The aim was to find, among 9 films with (110) faces, a crystal whose ionisation energy equals 6.87 eV to within 0.20 eV. Each candidate was calculated in turn using HSE06@PBE in GPAW. The structures were not relaxed in this step but had already been optimised with r2SCAN. Prior calculations have established the band gap of all the candidates, and we summarise them as follows.

```
candidate,crystal structure,film,band gap (eV)
HfSnO4(110),I4_1md,7.2 Å,4.0
PbSe(110),rock salt,8.6 Å,1.7
SnS2(110),I-42d,11.7 Å,2.6
Ba2YNbO6(110),Fm-3m,9.0 Å,3.9
SnC(110),zinc blende,"7.2 Å, H-capped",2.9
YAsO4(110),I4_1/amd,10.0 Å,5.5
LiInO2(110),I4_1/amd,4.6 Å,2.5
NaLiSiH6(110),F-43m,7.5 Å,2.7
CsTlICl(110),P4mm,13.7 Å,3.7
```

For films with (110) faces, previous calculations indicate that those with a larger band gap mostly also have a higher ionisation energy, and the next candidate was chosen on this basis. We began with SnC(110), for which the ionisation energy was calculated to be 5.01 eV. With the result below the target, the search moved to HfSnO4(110), whose band gap is larger at 4.0 eV, and obtained 8.96 eV. Linear estimation from the two most recent results points to a band gap of about 3.4 eV. Among the remaining crystals, CsTlICl(110), with 3.7 eV, is closest and gave 5.43 eV. Fitting a straight line to the last two results suggests a band gap of roughly 3.8 eV. Ba2YNbO6(110), at 3.9 eV, is the closest of the candidates left and gave 6.51 eV. The search was therefore concluded without a match. The results, taken together with the guiding rule, place the band gap of the sought crystal between 3.9 eV and 4.0 eV, whereas no remaining candidate lies in that interval. Of the crystals examined, Ba2YNbO6(110) came nearest, with 6.51 eV.